## HfSi2GeO8 (I-4m2): effective hole mass controlled by biaxial strain in the (001) plane

To locate the biaxial strain in the (001) plane that brings the effective hole mass of HfSi2GeO8 (I-4m2) to 1.686 mₑ (tolerance 0.020 mₑ), we carried out a series of PBEsol calculations with VASP 6.6.1. Calculations are available only at the following settings: -3, -2, -1 and 0 %.

An initial calculation at 0 % yields 2.065 mₑ. The first run used the extreme setting and returned a value that was too high. This left settings on a single side of it, of which -1 % was tried next. The result was 1.900 mₑ. From a linear estimate based on the last two runs, the target should be reached near -2.3 %. The run at -2 %, the nearest available setting, gives 1.774 mₑ. Drawing a straight line through the two most recent runs gives an estimate of about -2.7 %. The nearest setting available is -3 %, which yields 1.675 mₑ. The result is within the tolerance, so no further runs were required.